Which of 10 crystals with the Heusler structure reaches a net spin moment per atom of 0.52 μB, within 0.03 μB? To answer this, I computed the net spin moment per atom of one candidate at a time with PBEsol in CP2K. From earlier calculations, I compiled the density of states near the Fermi level of all candidates, as listed below.

```
candidate  DOS within 0.2 eV of the Fermi level (states/eV per atom)
TiAl2Ni                                                         1.07
TiAl2Pt                                                         0.65
CrAlFe2                                                         0.89
MnNi2Sb                                                         0.55
AlFe2W                                                          0.78
MnNi2Si                                                         0.65
MnCo2Si                                                         0.30
TiCo2Sn                                                         0.29
AlFe2Mo                                                         0.87
MnPd2Ge                                                         0.48
```

The choice of candidates was guided by earlier results for crystals with the Heusler structure, in which a higher density of states near the Fermi level was mostly accompanied by a smaller net spin moment per atom.

The first candidate was AlFe2Mo, for which I obtained a net spin moment per atom of 0.20 μB. That is too low. Moving to a lower density of states near the Fermi level, I calculated TiAl2Pt, whose density of states near the Fermi level is 0.65 states/eV per atom, and found 0.53 μB. The crystal thus meets the criterion, and the search was complete after two runs.